**Adjusting biaxial strain in the (110) plane to bring LaAgPbSb (P4/nmm) to a target density**

I search for the biaxial strain in the (110) plane that gives LaAgPbSb (P4/nmm) a density of 8.52 g/cm³ (tolerance 0.02 g/cm³), calculating with PBE in VASP 6.6.1. Runs are possible at 0, +1.5, +3 and +4.5 % only, so I have to work with those points.

I start at +3 %, which gives 8.36 g/cm³.

Stretching a crystal usually lowers its density. With the current value too low, that points me to +1.5 %, and the run there gives 8.52 g/cm³.

Close enough to 8.52 g/cm³. I stop the search after two runs.